Search among crystals that contain silicon for a given bulk modulus

This search covers 12 crystals that contain silicon, and the aim is a bulk modulus of 145.1 GPa within 6.0 GPa. Candidates are calculated one by one with PBEsol in the unnamed code.

Listed below is the volume per atom of every candidate, as obtained in earlier calculations.

| candidate | volume per atom (Å³) |
|---|---|
| SiGe4Sn3C8 (Fmm2) | 13.1 |
| SiGe3 (P-4m2) | 22.0 |
| Ta2NbSiC4 (P3m1) | 13.0 |
| Si7Ge (P-43m) | 20.3 |
| SiGe8Sn (Cm) | 23.6 |
| Si3SnC2 (Cm) | 15.0 |
| TiNiSi4 (R-3m) | 14.4 |
| TaSiC2 (R3m) | 12.1 |
| Si8SnC3 (Cm) | 15.5 |
| SiGe6Sn5 (P31m) | 27.1 |
| Ti2SiGeO8 (I-4m2) | 10.1 |
| LiAlSi (P4/nmm) | 17.4 |

Guiding the choice is a trend seen in earlier results for crystals that contain silicon, where a larger volume per atom mostly goes with a lower bulk modulus.

First in line is SiGe6Sn5, whose bulk modulus is 56.2 GPa. With the result too low, Si7Ge is chosen for its smaller volume per atom of 20.3 Å³. It yields 90.7 GPa. The value lies below the target, so the search turns to a smaller volume per atom and takes Si8SnC3, at 15.5 Å³. This gives 126.7 GPa. From a linear estimate through the last two results, the target lies near a volume per atom of 13.0 Å³. The closest remaining candidate is Ta2NbSiC4, at 13.0 Å³, which gives 213.1 GPa. The last two results, joined by a straight line, point to a volume per atom near 15.0 Å³. Next is Si3SnC2, whose volume per atom of 15.0 Å³ is closest, and it gives 127.5 GPa. A straight line through the last two results puts the target at a volume per atom of about 14.6 Å³. Of those left, TiNiSi4 comes nearest (14.4 Å³), and it gives 142.3 GPa. Its value matches the target of 145.1 GPa within the tolerance, so the search ends here.